To establish the pressure that gives NbReS4 (P-6m2) a change in volume per atom of -2.9 % (tolerance 0.1 %), a series of rev-vdW-DF2 calculations was performed with VASP. Runs are available at 0.5, 1, 1.5 and 2 GPa and at no other settings.

At 1 GPa, the initial run gave a value of -2.0 %.

As this exceeds the target and the direction of change was not yet known, we performed a further calculation at 1.5 GPa, which yielded -2.8 %.

The result is within the tolerance, and no further runs were needed. In total the search took two runs.